The task is to find, among 11 crystals that contain gallium, a crystal whose shear modulus is 141.72 GPa to within 5.00 GPa. I run PET-MAD-S 1.6 calculations in UPET for one candidate after another. The following table lists the mean nearest-neighbour distance for every candidate, as known from earlier calculations.

```
candidate            mean nearest-neighbour distance (Å)
Li4Mg8GaAg3 (Pm-3m)                                 2.85
LiGa2 (fluorite)                                    2.54
Ga2In2AsN3 (Pmm2)                                   2.11
Al2Ga2SbAs3 (R3m)                                   2.48
ScAl2Ga3As6 (P31m)                                  2.47
Sc3GaN4 (I4/mmm)                                    2.19
Ga2InSbAsP (Pmm2)                                   2.48
Ga2In2Sb3As (Pmm2)                                  2.63
Ga2InSbAs2 (Imm2)                                   2.52
Al2Ga2InAs5 (Imm2)                                  2.48
Al3Ga2BN6 (P31m)                                    1.77
```

Earlier results for crystals that contain gallium show that those with a larger mean nearest-neighbour distance mostly have a lower shear modulus. I use this to guide my choice.

For Ga2In2AsN3, the first crystal I calculate, the result is 56.23 GPa. The result lies below the target. Next I take Al3Ga2BN6, with a smaller mean nearest-neighbour distance of 1.77 Å, and obtain 138.41 GPa. This is the crystal I was looking for, so the search ends here.